Target minimum direct gap of PbO (Pbcm) and the corresponding shear strain between [001] and [100]

The aim is to establish, by rVV10 calculations in the unnamed plane-wave code, the shear strain between [001] and [100] at which the minimum direct gap of PbO (Pbcm) equals 2.011 eV to within 0.004 eV. The geometries used here are those obtained from an earlier relaxation with PBE+D3(BJ). Runs are limited to 0, +2.25, +4.5 and +6.75 %, and no intermediate settings are available.

The initial run was made at 0 % and gave 2.094 eV. Because the first setting was at the edge of the range and its value was too high, the remaining settings all lie in one direction. +4.5 % follows and returns 2.057 eV. The last step went the right way but not far enough, so the next run was at +6.75 %. It gives 2.012 eV. This meets the target of 2.011 eV within tolerance. The search is complete after three runs.